Finding the pressure that gives SrRuO3 (I4/mcm) a chosen lattice parameter c

The goal here is to find the pressure at which SrRuO3 (I4/mcm) has a lattice parameter c of 8.0637 Å, within 0.0020 Å. We answer this with SevenNet-l3i5, using SevenNet. The runs can only be made at the following settings: 0, 1.5, 3 and 4.5 GPa.

The first run, at 0 GPa, gives 8.0905 Å. To correct a value that is too high, we use the fact that pressure usually shortens the lattice parameters. This leads to 1.5 GPa, and the run gives 8.0754 Å. Following a straight line through the last two points, the target should lie near 2.7 GPa. So the next run is at 3 GPa, the closest setting, and gives 8.0640 Å. This is within the tolerance, so the search ends after three runs.